The task is to find, among 9 crystals that contain cobalt, one with a formation energy within 0.01 eV/atom of -0.39 eV/atom. Each candidate requires a separate MACE-MPA-0 calculation in MACE 0.3.16.

The table lists the mean nearest-neighbour distance of each candidate as obtained in earlier calculations.

| candidate | structure | mean nearest-neighbour distance (Å) |
|---|---|---|
| Co4B3 | C2/c | 1.96 |
| Co3MoSi3Ge | R3 | 2.36 |
| TiCoGe2 | P4/mmm | 2.57 |
| FeCoPt2 | Heusler | 2.63 |
| VCo3 | Cu3Au type | 2.50 |
| CoPtSi4 | P4/mmm | 2.36 |
| CoCuS2 | R-3m | 2.19 |
| CoRu3Si2Ge2 | Pm | 2.43 |
| Fe3Co4Ni5 | P4/mmm | 2.50 |

Earlier results for crystals that contain cobalt show that those with a larger mean nearest-neighbour distance mostly have a higher formation energy. This guides the choice of the next candidate.

Run 1: TiCoGe2, -0.21 eV/atom.

The value is above the target, which calls for a smaller mean nearest-neighbour distance. CoPtSi4, at 2.36 Å, gives -0.44 eV/atom.

A straight line through the last two results puts the target at a mean nearest-neighbour distance of about 2.41 Å. Of the crystals left, CoRu3Si2Ge2 comes nearest, with 2.43 Å, and gives -0.40 eV/atom.

The tolerance is met, and this crystal is the one looked for. The search took three runs.